Here the maximum zone-centre vibration frequency of Rb2Se (antifluorite) should come out at 159.17 cm⁻¹, within 3.00 cm⁻¹. The unknown is the share of Se replaced by S. We search for it with PBE runs in Quantum ESPRESSO. We can only run the calculations at 0, 25, 50, 75 and 100 %.

A first calculation at 50 % gives 148.77 cm⁻¹. The result lies below the target, and one run gives no direction. So we also run at 0 %, which gives 102.51 cm⁻¹. Wrong direction. The next run is at 75 %, on the other side, and gives 160.38 cm⁻¹. This meets the target of 159.17 cm⁻¹. We stop here. Between the runs, interpolation gives about 72.4 % for exactly 159.17 cm⁻¹.